Selecting one of the crystals of space group P6_3/mmc that contain hydrogen by its density

Which of 11 crystals of space group P6_3/mmc that contain hydrogen has a density of 1.6 g/cm³, within 0.3 g/cm³? To answer this, we calculate the density of one candidate after another with PBE in VASP 6.6.1. The mean atomic mass of each candidate is already known and is listed below.

\begin{tabular}{lr}
\hline
candidate & mean atomic mass (u) \\
\hline
H & 1.0 \\
TmH2 & 57.0 \\
Ce2CoH & 85.0 \\
K3H & 29.6 \\
Hf2H & 119.3 \\
PbH2 & 69.7 \\
NiSbH & 60.5 \\
Mg3H & 18.5 \\
Ti2H & 32.2 \\
BiH3 & 53.0 \\
TlBH & 72.1 \\
\hline
\end{tabular}

For crystals of space group P6_3/mmc that contain hydrogen, earlier results indicate that the density is mostly higher where the mean atomic mass is higher. The choice of candidate is guided accordingly.

Starting with Ti2H, we obtain 4.5 g/cm³.

This is too high, so a crystal with a lower mean atomic mass is taken next: H, with a mean atomic mass of 1.0 u. It gives 0.1 g/cm³.

From a linear estimate based on the last two results, the target should lie at a mean atomic mass of about 11.6 u. The nearest candidate left is Mg3H (18.5 u), which gives 1.5 g/cm³.

This crystal is therefore the one sought, and the search ends here.